The goal is the pressure that brings the lattice parameter a of SiGeSn2O8 (Cmmm) to 6.2880 Å, within 0.0040 Å. We calculate with PBEsol in the unnamed code. The data set contains runs at 0, 2, 4 and 8 GPa only.

At 0 GPa, the first calculation yields 6.3606 Å. The current value is too high, and pressure usually shortens the lattice parameters. The search therefore continues with 4 GPa, where it finds 6.3214 Å.

From a linear estimate through the last two points, the target lies near 7.4 GPa. We take 8 GPa, the nearest setting, and get 6.2859 Å. This lies within the tolerance, so the search stops.

Here, in chronological order, are all the runs covered above.

| pressure (GPa) | a (Å) |
|---|---|
| 0 | 6.3606 |
| 4 | 6.3214 |
| 8 | 6.2859 |